Which of 13 crystals that contain arsenic has a transverse speed of sound of 3.0 km/s within 0.1 km/s? The transverse speed of sound is calculated with PBEsol in the unnamed plane-wave code, one candidate at a time.

The table gives the known mean atomic mass of each candidate.

\begin{tabular}{lrr}
\hline
candidate & structure & mean atomic mass (u) \\
\hline
AlGa5As2P4 & Cm & 54.1 \\
Al2In2As3P & Pm & 67.4 \\
Ba2SnAs2 & Cmc2\_1 & 108.6 \\
Cu3AsSe4 & P-43m & 72.7 \\
Al2Ga3Sb4As & Imm2 & 82.5 \\
Ca2AsH & P4/mmm & 39.0 \\
Al5InAs6 & Pmm2 & 58.3 \\
Ga4SbAs2P & P3m1 & 72.7 \\
La5As4P & Immm & 102.5 \\
Al7As6P & R3 & 47.8 \\
Al2Ga4As3P3 & Pm & 54.2 \\
Si3As3N & P6\_3/m & 46.1 \\
Hg2GeSnAs4 & I-4 & 111.5 \\
\hline
\end{tabular}

For crystals that contain arsenic, earlier results indicate that the transverse speed of sound is mostly lower where the mean atomic mass is higher. This guides the choice. La5As4P comes first and gives 2.7 km/s. Too low. The next candidate has a lower mean atomic mass: Al2Ga3Sb4As, at 82.5 u, gives 2.5 km/s. The result for Al2Ga3Sb4As moved away from the target, against the rule of thumb, so the mean atomic mass is not all that counts. The search continues. A lower mean atomic mass should raise the result, so Al2In2As3P (67.4 u) is calculated next, giving 2.7 km/s. The straight line through the last two results reaches the target near a mean atomic mass of 44.8 u. The nearest candidate left is Si3As3N (46.1 u), with 2.9 km/s. This result is within tolerance of the target, so this is the crystal sought.